### Finding the biaxial strain in the (0001) plane that gives Sb2TeSeS (R3m) a chosen density

At what biaxial strain in the (0001) plane does the density of Sb2TeSeS (R3m) come to 5.80 g/cm³, within 0.01 g/cm³? I answered this with PET-MAD-S 1.6+D3(BJ) calculations in UPET 0.3.1. Because the available runs cover just -0.75, 0, +0.75 and +1.5 %, the question can only be answered to the resolution of these settings.

A first run was made at 0 %, and the result is 5.76 g/cm³. It is known that stretching a crystal usually lowers its density. As the result up to this point was too low, this pointed towards -0.75 %, which gave 5.80 g/cm³. This is close enough to 5.80 g/cm³ to meet the tolerance, and so the search ended.